Target for Zn4TeSeS2 (P3m1): volume per atom of 22.857 Å³, tolerance 0.020 Å³. The setting varied is strain along [0001] under uniaxial stress. Calculations use Stillinger-Weber in LAMMPS 22 Jul 2025. Only -2, -1, 0, +1 and +2 % are open for calculation.

Run 1: 0 %, result 22.981 Å³. Current result: too high. Because stretching a crystal usually gives it more volume, −2 % is the setting to try next. The run gives 22.753 Å³. Straight-line estimate: −1.1 %. Next run at −1 %, the nearest available, returns 22.866 Å³. At −1 % the result, 22.866 Å³, meets the target of 22.857 Å³.